The longitudinal speed of sound of crystals of four elements: locating a chosen value

One at a time, 13 crystals of four elements are calculated with r2SCAN in VASP until one shows a longitudinal speed of sound of 5.2 km/s, within 0.1 km/s. The volume per atom of each candidate is known from earlier calculations and is listed below.

| candidate | structure | volume per atom (Å³) |
|---|---|---|
| Al4SbAs2P | P-42m | 23.78 |
| Cd2SnPbP4 | I-4 | 26.28 |
| GaHgSbS | R3m | 27.58 |
| AlTlAsP | P3m1 | 24.98 |
| Cs2AgBiBr6 | Fm-3m | 36.47 |
| Ca6Si2SO | C2/m | 24.41 |
| Ga4Te2SeS3 | Cm | 26.76 |
| Be2SiSnSb4 | I-4 | 26.45 |
| Ba2Ag2BiSb | P-6m2 | 32.65 |
| GaBiTeO6 | P312 | 12.86 |
| NbAlPb2O6 | Fm-3m | 12.07 |
| Al2Ga2SbAs3 | Cmm2 | 24.35 |
| Mg2SiGeP4 | I-4 | 21.37 |

Among crystals of four elements, a larger volume per atom has mostly gone with a lower longitudinal speed of sound in earlier results, and this guides the search.

1. The first candidate is Cs2AgBiBr6, and its longitudinal speed of sound comes out as 2.8 km/s.
2. The value falls short, so the choice falls on a smaller volume per atom: Al4SbAs2P (23.78 Å³) yields 6.0 km/s.
3. Taking a straight line through the last two results, a volume per atom of about 26.95 Å³ should meet the target. This makes Ga4Te2SeS3, at 26.76 Å³, the next choice, and it gives 3.6 km/s.
4. By a linear estimate from the last two results, the target corresponds to a volume per atom of about 24.77 Å³. The closest remaining candidate, AlTlAsP at 24.98 Å³, gives 4.4 km/s.
5. Linear estimation from the last two results suggests a volume per atom of about 23.20 Å³. Nearest among those left is Al2Ga2SbAs3, with 24.35 Å³, which gives 5.2 km/s.

Since this is within the tolerance of the target value, this crystal is the one that was looked for, found after five runs.